The task: among 10 point defects in crystals that contain aluminium, find one whose defect formation energy is 11.0 eV, within 0.4 eV. We run SevenNet-0 in SevenNet for one crystal at a time. First, the outward shift of the neighbours of every candidate. Earlier calculations give these values:

<table>
<tr><th>candidate</th><th>crystal structure</th><th>defect</th><th>mean outward shift of neighbours (Å)</th></tr>
<tr><td>Ti2AlN</td><td>P6_3/mmc</td><td>N vacancy, cell of 31 atoms</td><td>0.0</td></tr>
<tr><td>YSc2Al2N5</td><td>R3m</td><td>Sc vacancy (site 1 of 2), cell of 39 atoms</td><td>0.1</td></tr>
<tr><td>Al5GaN6</td><td>P31m</td><td>N vacancy (site 1 of 3), cell of 35 atoms</td><td>0.0</td></tr>
<tr><td>TiTaAl6</td><td>P-6m2</td><td>Ta-on-Al antisite (site 1 of 2), cell of 24 atoms</td><td>0.0</td></tr>
<tr><td>AlInO3</td><td>R3c</td><td>Al vacancy, cell of 39 atoms</td><td>0.2</td></tr>
<tr><td>AlGaCu2S4</td><td>I-4</td><td>Cu vacancy (site 1 of 2), +2.25% biaxial strain in the (001) plane, cell of 31 atoms</td><td>0.0</td></tr>
<tr><td>HfAl8Co4</td><td>I4/mmm</td><td>Co-on-Al antisite (next to 6 Al and 4 Co), cell of 26 atoms</td><td>-0.1</td></tr>
<tr><td>TiNbAl6</td><td>C2/m</td><td>Al vacancy (next to 8 Al, 1 Nb and 3 Ti), cell of 23 atoms</td><td>0.0</td></tr>
<tr><td>LaYAl2O6</td><td>R32</td><td>Al vacancy, cell of 39 atoms</td><td>0.1</td></tr>
<tr><td>AlGaIn2O6</td><td>P-6m2</td><td>In vacancy, cell of 39 atoms</td><td>0.2</td></tr>
</table>

Earlier results for point defects in crystals that contain aluminium link the two properties: a larger outward shift of the neighbours mostly comes with a higher defect formation energy. This holds for point defects in crystals that contain aluminium, and we use it to guide the choice.

1. We begin with the Al vacancy in TiNbAl6 and get 1.4 eV.
2. This is too low, so we go to a crystal with a larger outward shift of the neighbours. That is the Al vacancy in AlInO3, with 0.2 Å. Its result is 11.0 eV.

The search is over after two runs: this crystal is the one we were looking for.